A crystal with a wanted effective hole mass among crystals that contain germanium

Among 17 crystals that contain germanium, we search for one with an effective hole mass of 1.662 mₑ within 0.080 mₑ, calculating each candidate separately with PBEsol in VASP. Earlier calculations give the following values of band gap for the candidates.

```
candidate    structure  band gap (eV)
ZrSi3GeSnN8        R3m          0.995
K3AuGe4           Pmmn          0.723
GeC5              P3m1          0.804
MgSc2GeO6       P2_1/c          4.385
TiGe2SnO6         P4mm          1.074
Ge2Pb3Te5         R-3m          0.468
Si5Ge               Pm          0.350
MgZn2GeO4           Cm          1.590
Si11Ge            Pmm2          0.430
Ga2GeSe          I-42d          0.333
Ti2Pt2SiGe         R3m          0.894
SiGe2C3           P3m1          0.537
SiGeSn2O8           Pm          1.477
HfTiSiGeO8          Pm          1.834
MgGeP2          Pna2_1          1.317
ScInSiGeO7          P1          3.331
YTaGe2O8         I-4m2          3.651
```

For crystals that contain germanium, a larger band gap mostly goes with a larger effective hole mass, as earlier results show. We use this to choose.

We begin with Ge2Pb3Te5 and obtain 0.103 mₑ.

To bring the value up, the next candidate has a larger band gap: YTaGe2O8 (3.651 eV). It returns 2.581 mₑ.

To bring the result down, the search picks a crystal with a smaller band gap: MgZn2GeO4 (1.590 eV). It gives 1.013 mₑ.

Too low, then. Next is ScInSiGeO7, whose band gap of 3.331 eV is larger, and it yields 2.012 mₑ.

Too high, then. Next is HfTiSiGeO8, whose band gap of 1.834 eV is smaller, and it yields 1.688 mₑ.

This is the crystal we were looking for, so the search ends.